Setting the volume per atom of TaCu3Se2S2 (Cmm2) by variation of biaxial strain in the (001) plane

At which biaxial strain in the (001) plane does the volume per atom of TaCu3Se2S2 (Cmm2) reach 20.70 Å³, within 0.07 Å³? This is determined by calculations with LDA in GPAW 26.7.0. No settings other than -1, 0, +1 and +2 % can be run.

At +1 %, 20.49 Å³ is obtained. Because stretching a crystal usually gives it more volume, and the value obtained so far is too low, the search was moved to +2 %. This run gave 20.83 Å³. No setting meets the tolerance. The target of 20.70 Å³ lies between the results for +1 % and +2 %, which are neighbouring settings, but neither result is close enough. The closest is +2 %, with 20.83 Å³. A straight line between the two results reaches the target at about +1.6 %.